## A target Young's modulus among crystals of space group Pm

We search among 11 crystals of space group Pm for one with a Young's modulus of 83.5 GPa within 5.0 GPa, computing one candidate at a time with PET-OMat-S in UPET. We take the formation energy of each candidate from earlier calculations and collect it in the table below.

| candidate | formation energy (eV/atom) |
|---|---|
| PdPtSi | -0.694 |
| Sc2TaNbRu4Si4 | -0.762 |
| Ti3PtSi3Ge | -0.468 |
| Ni4CuAgSb2 | -0.001 |
| SiGe3Sn6 | 0.064 |
| Fe2TeSe3 | -0.291 |
| Si3Sn5C4 | 0.588 |
| ZrHf3Ti4Si8 | -0.793 |
| In2Ni4CuAg | -0.002 |
| Zr3TiZnAl3 | -0.374 |
| Ga4SbAs2P | -0.266 |

Among crystals of space group Pm, a higher formation energy has mostly gone together with a lower Young's modulus in earlier results, and the search makes use of this.

1. For Fe2TeSe3, the first candidate, we obtain a Young's modulus of 200.4 GPa.
2. To lower the result, we pick SiGe3Sn6, whose formation energy is higher at 0.064 eV/atom. The calculation gives 65.0 GPa.
3. From a linear estimate through the last two points, the target lies at a formation energy of about 0.015 eV/atom. Ni4CuAgSb2, at -0.001 eV/atom, comes closest and returns 84.6 GPa.

This crystal is the one the search looks for, and the search ends after three runs.